At which biaxial strain in the (111) plane does the mean nearest-neighbour distance of ZnO (zinc blende) reach 1.967 Å, within 0.001 Å? I answer this with Tersoff calculations in LAMMPS. The available settings are -1.5, -1, -0.5 and 0 %, and I have no runs between them.

My first run is at -1 % and yields 1.962 Å.
The last result was too low. Since stretching a crystal usually moves its atoms apart, the target lies toward -0.5 %, and that run gave 1.967 Å.
With this, the search is done. The result is within the tolerance, and it took two runs.